Tuning the in-plane stress of Zr3TiO8 (I-42m) by varying the biaxial strain in the (110) plane

A value of the biaxial strain in the (110) plane is looked for at which the in-plane stress of Zr3TiO8 (I-42m) lies within 0.30 GPa of 1.96 GPa. The calculations are done in VASP 6.6.1 with PBEsol. The choice of settings is limited, since a run can be set up only at -2, -1, +1 and +2 %.

At +2 %, the first run gives 2.80 GPa. The result obtained so far is too high. This can be corrected by using the fact that more stretching needs more tensile stress. On that basis +1 % is chosen, giving 1.20 GPa. The target of 1.96 GPa lies between the results for the neighbouring settings +1 % and +2 %, but neither result is within the tolerance. No setting meets the target. The closest is +1 %, with 1.20 GPa. A straight line between the two results reaches the target at about +1.5 %.